The aim is to find the biaxial strain in the (001) plane at which HfPd2 (I4/mmm) has a volume per atom of 16.498 Å³ (tolerance 0.020 Å³). Calculations were run with PET-OMAD-S in UPET. The available settings are limited to 0, +0.8, +1.6 and +2.4 %.

Run 1 is at +1.6 % and gives 16.762 Å³.

The value so far is too high. Since stretching a crystal usually gives it more volume, the next run used 0 %, which gave 16.487 Å³. The value is accepted, being within the tolerance, and the search ends.